This entry tracks the search for the pressure that brings the lattice parameter a of LiNbO3 (R-3c) to 5.1103 Å, within 0.0080 Å, using LDA calculations in SIESTA. We only have calculations at 0, 5, 10 and 20 GPa, so those are the settings to choose from.

Starting at 0 GPa, we get 5.1576 Å.

So far the result is too high. We know that pressure usually shortens the lattice parameters, so the search moves to 10 GPa. That run gives 5.0690 Å.

The last two points, joined by a straight line, hit the target at about 5.3 GPa. At 5 GPa, the nearest setting on offer, the result is 5.1091 Å.

It is within the tolerance, so the search is done after three runs.

To keep track, the runs above are listed again in the table, in the same order in which they were made.

```
pressure (GPa)   a (Å)
0               5.1576
10              5.0690
5               5.1091
```